The task is to find, among 11 crystals that contain indium, a crystal whose elastic constant C44 is 30.52 GPa. A deviation of 2.00 GPa is allowed. The calculations use PBEsol in SIESTA 5.4.2, one crystal after another.

Start with what is known. Earlier calculations give the following formation energies for the candidates.

| candidate | formation energy (eV/atom) |
|---|---|
| AlIn2Sb3 (I-4m2) | −0.0903 |
| Sc3InN4 (Pm-3m) | −1.7232 |
| LiInTe2 (I-42d) | −0.5796 |
| GaInSb2 (P3m1) | −0.0715 |
| InPtSn (half-Heusler) | −0.4587 |
| InAgSn (half-Heusler) | 0.1656 |
| MgIn3 (Cu3Au type) | −0.0682 |
| InP (zinc blende) | −0.2000 |
| InPb (R-3m) | −0.0008 |
| TiInAu (half-Heusler) | −0.2508 |
| In3AsP2 (P3m1) | −0.2013 |

Among crystals that contain indium, a higher formation energy mostly goes with a lower elastic constant C44. This is known from earlier results, and it guides our choice.

1. For InAgSn, the first candidate, we get 1.46 GPa.
2. We are too low. A crystal with a lower formation energy should help. InP has −0.2000 eV/atom and gives 42.94 GPa.
3. A linear estimate from the last two results gives a formation energy of about −0.0905 eV/atom. Among the crystals left, AlIn2Sb3 is nearest, at −0.0903 eV/atom. There we get 30.16 GPa.

So this is the crystal we wanted. The search took three runs.